# Share of Zn replaced by Mg and the lattice parameter a of Zn3CdTe4 (Pm)

The aim was to find the share of Zn replaced by Mg at which the lattice parameter a of Zn3CdTe4 (Pm) reached 7.371 Å, within 0.010 Å. Each run was a PBEsol calculation in the unnamed code. Only 0, 33.3, 66.7 and 100 % were available as settings for the runs.

The search began at 100 %, which gave 7.442 Å. Because the first run had already used an extreme setting and its value was too high, the search could only move in one direction. The next run used 33.3 %, which gave 7.316 Å. A straight line through the last two runs reached the target at about 62 %. The nearest available setting was 66.7 %, which gave 7.364 Å. This met the target within the tolerance. In all, three runs were made.